Which of 10 germanium vacancies has a defect formation energy of 7.016 eV, within 0.100 eV? To answer this, candidates are calculated one after another with PBE in GPAW. Earlier calculations give the following values of maximum shift of a host atom for the candidates.

| candidate | crystal structure | defect | max. shift of a host atom (Å) |
|---|---|---|---|
| Si13Ge3 | Cm | Ge vacancy (site 3 of 3), cell of 31 atoms | 0.32 |
| Si4Ge11C | Pm | Ge vacancy (site 7 of 11), cell of 31 atoms | 0.76 |
| Si3Ge3N8 | R-3m | Ge vacancy (6-fold site), cell of 27 atoms | 0.07 |
| Ge3C | R3m | Ge vacancy (next to 1 C), cell of 27 atoms | 0.53 |
| Ge7Te4SeS2 | Cm | Ge vacancy (site 3 of 7), cell of 41 atoms | 0.35 |
| Si3Ge3SnC | R3m | Ge vacancy (site 1 of 3), cell of 31 atoms | 0.22 |
| Si3Ge5 | P3m1 | Ge vacancy (site 2 of 5), cell of 31 atoms | 0.53 |
| SiGe | wurtzite | Ge vacancy, cell of 47 atoms | 0.43 |
| Ge2TeS | Cm | Ge vacancy (6-fold site), cell of 35 atoms | 0.41 |
| Si7Ge | I-42m | Ge vacancy, cell of 31 atoms | 0.10 |

Among germanium vacancies, a larger maximum shift of a host atom has mostly come with a lower defect formation energy in earlier results. The search used this to decide which candidate to try.

The first candidate is the Ge vacancy in Si3Ge3SnC, and its defect formation energy comes out as 2.700 eV. The value lies below the target. The next candidate, the Ge vacancy in Si3Ge3N8, has a smaller maximum shift of a host atom of 0.07 Å and gives 6.948 eV. This crystal meets the target within the tolerance, which ended the search after two runs.